Objective: identify which of 10 crystals of space group Imm2 that contain nitrogen has a density of 6.29 g/cm³, within 0.30 g/cm³. The density is calculated for one candidate at a time with PBE in CP2K 2026.2.

Each candidate is listed with its mean atomic mass, which does not need to be calculated.

```
candidate   mean atomic mass (u)
AlGa2P2N                    40.4
Ta3N5                       76.6
Ti2MoCN2                    38.6
ZrTiNbN3                    45.7
ZrNbCrN3                    46.4
Ti2VCN2                     31.1
Ta2NbN3                     82.8
Ti2CN                       30.4
HfNbWN3                     82.9
In7As2P3N2                  76.8
```

Among crystals of space group Imm2 that contain nitrogen, a higher mean atomic mass has mostly gone with a higher density in earlier results. The next candidate is chosen on this basis. The search begins with Ti2VCN2, which gives 5.47 g/cm³. Since the value falls short of the target, the search moves to a higher mean atomic mass. Ti2MoCN2, at 38.6 u, gives 6.45 g/cm³. The value lies within the tolerance around the target of 6.29 g/cm³, so this crystal is the one sought.